Using PBE0@PBE in GPAW, we calculate the minimum direct gap of 14 crystals that contain tantalum one at a time until we find one that reaches 1.9 eV within 0.2 eV. The crystal structures used here had been relaxed beforehand with PBE. As a guide, the following table gives the known mean atomic mass of each candidate.

\begin{tabular}{lr}
\hline
candidate & mean atomic mass (u) \\
\hline
TaNbAg2O6 (R3) & 59 \\
Li2TaNbS6 (R3) & 48 \\
YTaO4 (P-4m2) & 56 \\
TaNbS5 (Pmn2\_1) & 62 \\
LiTaO3 (R-3c) & 47 \\
LiTaO3 (R-3) & 47 \\
Ta2Pb4O9 (P-3m1) & 89 \\
TaAlO4 (I-4m2) & 45 \\
Li4TaSbO6 (C2) & 36 \\
TaNbO5 (Pm) & 51 \\
Sr3LiTaO6 (R-3c) & 50 \\
TaNbN2 (C2) & 75 \\
KNaTa2O6 (P4/mmm) & 52 \\
K2TaNbO6 (P4mm) & 45 \\
\hline
\end{tabular}

Among crystals that contain tantalum, a higher mean atomic mass has mostly gone together with a smaller minimum direct gap in earlier results. We use this trend to decide which candidate to try next. Beginning with Li4TaSbO6, we find a minimum direct gap of 5.0 eV. As the last result is too high, we pick TaNbS5, whose mean atomic mass of 62 u is higher, and find 2.6 eV. The straight line through the two most recent results reaches the target at a mean atomic mass of about 70 u. Choosing the nearest remaining crystal, TaNbN2 with 75 u, we find 2.0 eV. That falls within the tolerance, so the search ends here with this crystal after three runs.